**Crystals of space group I4/mmm that contain tungsten screened for a target longitudinal speed of sound**

One candidate at a time, EAM calculations in LAMMPS 22 Jul 2025 are used to find which of 10 crystals of space group I4/mmm that contain tungsten reaches a longitudinal speed of sound of 4.99 km/s, to within 0.05 km/s.

Earlier calculations give the mean nearest-neighbour distance of all candidates. They are collected in the following table.

| candidate | mean nearest-neighbour distance (Å) |
|---|---|
| AgW4 | 2.76 |
| Ni8W | 2.46 |
| W4Mo3 | 2.74 |
| WMo8 | 2.73 |
| Ta8W | 2.83 |
| TiW2 | 2.77 |
| TaW2 | 2.77 |
| Ti2TaW5 | 2.78 |
| TaW5Mo2 | 2.75 |
| WMo2 | 2.73 |

For crystals of space group I4/mmm that contain tungsten, a larger mean nearest-neighbour distance has mostly been found together with a lower longitudinal speed of sound in earlier results. The next candidate was selected on this basis.

First run, TaW5Mo2: longitudinal speed of sound 5.24 km/s.

This is too high, so a crystal with a larger mean nearest-neighbour distance is taken next: Ti2TaW5, with 2.78 Å. It gives 5.00 km/s.

This crystal is the one sought, and the search ends here.